### Picking one of the crystals of three elements by its mean nearest-neighbour distance

Goal: find which of 14 crystals of three elements has a mean nearest-neighbour distance of 2.7215 Å, within 0.0300 Å. We calculate the mean nearest-neighbour distance one candidate at a time with PBE in GPAW 26.7.0.

The mean atomic mass is already known for every candidate:

| candidate | structure | mean atomic mass (u) |
|---|---|---|
| Nb2SiC | Pmmn | 56.5 |
| MgCu2Sn | P6_3/mmc | 67.5 |
| Ga4As3P | Amm2 | 66.8 |
| TiZnSn | P6_3/mmc | 77.3 |
| Fe2Co3Ni | P3m1 | 57.9 |
| Si2GeSn | P-4m2 | 61.9 |
| Ga2BiSb | I-42d | 117.5 |
| WSnO5 | I4mm | 54.6 |
| GePb4C3 | Cm | 117.2 |
| Si5Ge3C4 | Pm | 33.9 |
| TiSi3O8 | Immm | 21.7 |
| NbPbO3 | cubic perovskite | 69.6 |
| ZrTiO4 | P2_1/m | 33.8 |
| Ti2N2O | Cmc2_1 | 27.9 |

Earlier results for crystals of three elements show that those with a higher mean atomic mass mostly have a larger mean nearest-neighbour distance. This guides the choice of candidates.

Starting candidate Ti2N2O. Result: 1.8595 Å. Below target, so a higher mean atomic mass is next: GePb4C3 (117.2 u) gives 2.1081 Å. The result lies below the target. Next is Ga2BiSb, whose mean atomic mass is higher (117.5 u), and it yields 2.7196 Å. The result meets the target of 2.7215 Å, so this crystal is the answer.